The question is at which biaxial strain in the plane normal to [001] the volume per atom of MoS2 (2H-MoS2 type) reaches 18.48 Å³, within 0.08 Å³, and r2SCAN+rVV10 calculations in the unnamed code are used to find it. The calculations can only be done at -4.47, -3.15, 0, +0.63, +2 and +2.04 %, not at values in between.

At +2.04 %, the first result is 18.66 Å³. Because stretching a crystal usually gives it more volume, a result that is too high points toward +2 %. Running that setting gives 18.65 Å³. Continuing in the same direction to +0.63 %, since the previous step did not go far enough, gives 18.25 Å³. Both +0.63 % and +2 % were run, and the target of 18.48 Å³ sits between their results, but neither is close enough to count. Of the two, +2 % is closer at 18.65 Å³. Drawing a straight line between the two results gives an estimate of about +1.418 %.